## On the pressure required for a chosen volume per atom in TaNb2VN4 (Pmm2)

The aim is to find the pressure at which TaNb2VN4 (Pmm2) has a volume per atom of 10.064 Å³, to within 0.010 Å³. Each run uses r2SCAN in VASP 6.6.1. Calculations are available only at 0, 3, 6 and 9 GPa.

At 0 GPa, the starting point, the result is 10.323 Å³.

The value so far is too high. Since pressure lowers the volume per atom, the next setting is 6 GPa. It gives 10.147 Å³.

The last two runs, joined by a straight line, meet the target near 8.8 GPa. Of the available settings, 9 GPa is closest. It gives 10.064 Å³.

The search ends here, after three runs. The result is within the tolerance.